The defect formation energy we want: a search through cadmium vacancies in crystals that contain sulfur

Among 11 cadmium vacancies in crystals that contain sulfur, I look for one with a defect formation energy of 4.42 eV, within 0.07 eV, calculating one candidate at a time with r2SCAN in the unnamed code.

The table below lists the maximum shift of a host atom of each candidate from earlier calculations.

| candidate | crystal structure | defect | max. shift of a host atom (Å) |
|---|---|---|---|
| ZnCd2S3 | Imm2 | Cd vacancy, cell of 29 atoms | 0.174 |
| Cd2SeS | P4/mmm | Cd vacancy (next to 2 S and 4 Se), cell of 31 atoms | 0.190 |
| Cd4Hg2Se5S | Cm | Cd vacancy (site 3 of 4), cell of 35 atoms | 0.220 |
| MgZnCd2TeS3 | Pm | Cd vacancy (next to 3 S and 1 Te), cell of 31 atoms | 0.182 |
| Cd3Se2S | Cm | Cd vacancy (site 4 of 6), cell of 35 atoms | 0.229 |
| Zn4Cd2Te3S3 | Cm | Cd vacancy (next to 2 S and 2 Te), cell of 35 atoms | 0.984 |
| Cd6TeSe2S3 | Cm | Cd vacancy (site 6 of 6), cell of 35 atoms | 0.175 |
| Zn3Cd2Se4S | R3m | Cd vacancy (next to 4 Se), cell of 29 atoms | 0.280 |
| Zn2Cd2HgS5 | R3m | Cd vacancy (site 2 of 2), cell of 29 atoms | 0.204 |
| Cd5TeSe2S2 | I-4m2 | Cd vacancy (next to 4 S), cell of 29 atoms | 0.192 |
| ZnCd3S4 | P-42m | Cd vacancy (site 2 of 2), −0.5% biaxial strain in the (001) plane, cell of 31 atoms | 0.163 |

The choice follows a trend from earlier results for cadmium vacancies in crystals that contain sulfur: a larger maximum shift of a host atom mostly comes with a lower defect formation energy.

For the Cd vacancy in Cd2SeS, the first candidate, the defect formation energy comes out at 2.72 eV.

The result falls short, so a crystal with a smaller maximum shift of a host atom comes next. For the Cd vacancy in ZnCd3S4 (0.163 Å) I get 4.40 eV.

It falls within the tolerance, so this crystal is the one, found after two runs.